I tried to determine the pressure at which SiH9C3Cl (P2_1/m) reaches a volume per atom of 8.41 Å³, allowing a deviation of 0.20 Å³. All runs were done with HSE06+D3 in VASP. The settings available to me were 0, 2, 4 and 8 GPa, and no others.

For a starting point I chose 0 GPa. This gave 11.18 Å³. Because pressure lowers the volume per atom, and my value was too high, I tried 4 GPa next and obtained 8.73 Å³. To go further in the same direction, I ran 8 GPa next and obtained 7.84 Å³. I found no setting that works. The neighbouring settings 4 GPa and 8 GPa give results on either side of 8.41 Å³, yet both are outside the tolerance. Of the two, 4 GPa comes closest with 8.73 Å³, and a linear estimate puts the target at about 5.4 GPa.